At which shear strain between [110] and [001] does the minimum direct gap of BeTe (zinc blende) come to 2.77 eV, within 0.04 eV? Calculations with PBEsol, run in FLEUR, are used to answer this. A separate r2SCAN relaxation preceded these calculations. Calculations are possible at 0, +2.25, +4.5 and +6.75 % and at no other setting.

At 0 %, the first result is 3.63 eV.

The result from the first run, made at one end of the settings, is too high. The search is thus confined to one side, and +4.5 % follows. The value obtained is 3.06 eV.

A straight line through the last two runs reaches the target at about +6.8 %. The nearest available setting, +6.75 %, gives 2.79 eV.

This result lies within the tolerance, so no further runs are needed. Total: three runs.

The runs are collected in the following table, in the order in which they were carried out.

```json
[
  {"strain (%)": 0, "minimum direct gap (eV)": 3.63},
  {"strain (%)": 4.5, "minimum direct gap (eV)": 3.06},
  {"strain (%)": 6.75, "minimum direct gap (eV)": 2.79}
]
```